There are 14 crystals that contain fluorine to choose from. We want one whose density is 5.6 g/cm³, within 0.2 g/cm³, and we calculate one candidate at a time with PBE+D3(BJ) in GPAW 26.7.0. We start from what is known. The following table lists the mean atomic mass of each candidate.

```json
[
  {"candidate": "CsPbF3 (cubic perovskite)", "mean atomic mass (u)": 79.4},
  {"candidate": "Na2LiF3 (Immm)", "mean atomic mass (u)": 18.3},
  {"candidate": "SnF4 (I4/mmm)", "mean atomic mass (u)": 38.9},
  {"candidate": "BaLiTeF (P4/nmm)", "mean atomic mass (u)": 72.7},
  {"candidate": "Ca2SnPbF8 (P4mm)", "mean atomic mass (u)": 46.5},
  {"candidate": "Cu2NF (P-4m2)", "mean atomic mass (u)": 40.0},
  {"candidate": "ScCuBr2F2 (P4mm)", "mean atomic mass (u)": 51.1},
  {"candidate": "MoAsF (R3m)", "mean atomic mass (u)": 63.3},
  {"candidate": "SbOF (Pna2_1)", "mean atomic mass (u)": 52.3},
  {"candidate": "OsI2F2 (Cmmm)", "mean atomic mass (u)": 96.4},
  {"candidate": "BeF2 (Ibam)", "mean atomic mass (u)": 15.7},
  {"candidate": "Na4SrTe2F2 (P4/mmm)", "mean atomic mass (u)": 52.5},
  {"candidate": "BaCdCl2F2 (R-3m)", "mean atomic mass (u)": 59.8},
  {"candidate": "Na4SrSe2F2 (P4/mmm)", "mean atomic mass (u)": 41.7}
]
```

Among crystals that contain fluorine, a higher mean atomic mass has mostly gone with a higher density in earlier results. This helps us decide which candidate to try.

First in line is BaCdCl2F2. The calculated density is 4.1 g/cm³. The value is below the target. We therefore choose CsPbF3, which has a higher mean atomic mass of 79.4 u, and obtain 5.7 g/cm³. The calculation for CsPbF3 gives 5.7 g/cm³, which is close enough. This is the answer.